At which pressure does the density of Pb (fcc) reach 11.81 g/cm³, within 0.03 g/cm³? We answer this with MEAM calculations in LAMMPS 22 Jul 2025. Our choice is restricted to 0, 1, 2 and 3 GPa, because these are the only settings at which a run can be done.

We begin with 0 GPa, which gives 11.35 g/cm³.

At this point the value is too low. Recall that pressure raises the density. Following this, we move to 2 GPa, which gives 11.82 g/cm³. This matches the target of 11.81 g/cm³ within the tolerance, so the search stops after two runs.